# Electron affinity among films with (11-20) faces

Among 16 films with (11-20) faces, which has an electron affinity of 3.13 eV, within 0.10 eV? We calculate the electron affinity for one candidate after another with HSE06 in VASP. These calculations start from structures relaxed with PBE.

For each candidate, the band gap from earlier calculations is:

```
candidate           crystal structure                   film  band gap (eV)
Cd3TeSeS(11-20)                  P3m1                  4.4 Å          2.831
ScGaN2(11-20)                    P3m1                 10.2 Å          2.900
Al2PN(11-20)                      R3m                  3.5 Å          3.554
Ga2In2AsPN2(11-20)                  –  8 Å, P at the surface          1.186
CuAgCl2(11-20)                   P3m1                  3.9 Å          2.984
SrCeO3(11-20)                    P3m1                  5.8 Å          3.613
Li3LaSbP(11-20)                  P3m1                  8.9 Å          1.338
LuF3(11-20)                     P-3m1                  7.7 Å          8.746
Cd3SeS2(11-20)                   P3m1                  6.4 Å          2.592
Ca2HN(11-20)                    P-3m1                  5.3 Å          1.218
SiSnC2(11-20)                  P6_3mc                  8.4 Å          1.102
Mg2ZnCdO4(11-20)                 P3m1                  8.4 Å          2.977
Pb4SeS3(11-20)                   R-3m                 10.7 Å          0.714
AlGaPN(11-20)                    P3m1                  5.3 Å          1.911
HfAl2PbO6(11-20)                P-3m1                  5.2 Å          3.115
AlB3N4(11-20)                    P3m1                  6.8 Å          3.412
```

In earlier results for films with (11-20) faces, crystals with a larger band gap mostly have a smaller electron affinity. This rule, which applies to films with (11-20) faces, directs the search.

The first run concerns Cd3SeS2(11-20) and gives 3.83 eV. The result exceeds the target. We therefore choose SrCeO3(11-20), whose band gap is larger (3.613 eV), and obtain 1.48 eV. A linear estimate based on the last two runs points to a band gap of about 2.896 eV. ScGaN2(11-20), at 2.900 eV, is the nearest remaining choice and gives 2.09 eV. The result is below target, so a smaller band gap is called for. Cd3TeSeS(11-20) has 2.831 eV and comes out at 3.44 eV. The search for a crystal with 3.13 eV ends without a match. The rule and the results so far place the required band gap between 2.831 eV and 2.900 eV. No untried candidate has band gap in this range. The closest of the computed values was that of Cd3TeSeS(11-20), namely 3.44 eV.